Among 12 crystals that contain potassium, one with a longitudinal speed of sound of 3.864 km/s, within 0.060 km/s, is sought. Candidates are calculated one at a time with PET-OMat-S+D3(BJ) in UPET. The table lists the volume per atom for each candidate, taken from earlier calculations.

```
candidate,structure,volume per atom (Å³)
KBaI3,R-3,50.70
K8SnPbI12,P2/m,40.27
K4SnI6,Pbam,40.08
KAgBr2,P4/mmm,28.66
RbKIBr,P4/mmm,42.43
K4MgNi3F12,Im-3m,13.12
K8SeS3,Pm-3m,33.93
CsRbK2Se6,Cm,32.42
K2Na2H4SeS3,Cm,20.01
K2InAgF6,Fm-3m,17.80
K2Na2H4Se3S,Cm,21.39
K2SnBr6,Fm-3m,32.81
```

Earlier results for crystals that contain potassium link volume per atom and longitudinal speed of sound: where the volume per atom is larger, the longitudinal speed of sound is mostly lower. This rule guides the search.

1. The first calculation, for RbKIBr, gives 2.589 km/s.
2. Too low, so the search moves to a smaller volume per atom. CsRbK2Se6, at 32.42 Å³, gives 2.695 km/s.
3. The value falls short, so the next candidate has a smaller volume per atom: K2Na2H4Se3S (21.39 Å³), giving 3.006 km/s.
4. That lies below the target. Choosing a smaller volume per atom leads to K4MgNi3F12, at 13.12 Å³, which gives 6.047 km/s.
5. Linear estimate from the last two results: a volume per atom of about 19.06 Å³. The closest remaining candidate is K2Na2H4SeS3, at 20.01 Å³, giving 3.509 km/s.
6. By a straight line through the last two results, the target lies at a volume per atom of roughly 19.05 Å³. Next is K2InAgF6 (17.80 Å³), with a result of 3.876 km/s.

This crystal meets the target within the tolerance, which ends the search.